Crystals that contain gallium: screening for a target minimum direct gap

The task is to find which of 15 crystals that contain gallium has a minimum direct gap of 7.9 eV, within 0.2 eV. The minimum direct gap is calculated for one candidate at a time with HSE06@PBE in GPAW 26.7.0. The crystal structures were relaxed beforehand with PBEsol. The following table gives the known mean atomic mass of each candidate.

```
candidate          mean atomic mass (u)
AlGa5N6 (P31m)                       38
Ga2InP3 (Imm2)                       58
Ga3AlN4 (P-43m)                      37
Al2GaAsN4 (Pm)                       32
Al4GaBi3O12 (R3)                     50
Ga4Te3Se3 (C2)                       90
Sr2GaSbO6 (Fm-3m)                    46
Ga5InAs3P3 (Cm)                      65
Al2GaAs2P (Imm2)                     51
AlGa3P4 (Pmm2)                       45
LaGaO3 (R-3c)                        51
AlGa7Sb8 (Pmm2)                      93
Al3Ga2Sb2As3 (Cm)                    69
Al2GaSbAs2 (Imm2)                    66
NaGaF4 (Cmcm)                        28
```

For crystals that contain gallium, previous results indicate that the minimum direct gap is mostly smaller when the mean atomic mass is higher. This is used to order the candidates. The search began with Al4GaBi3O12. Its minimum direct gap came out as 3.9 eV. Too low. Following the rule of thumb, NaGaF4 was chosen next for its lower mean atomic mass of 28 u, and it gave 8.0 eV. This identifies the crystal in question, and no further candidates were examined.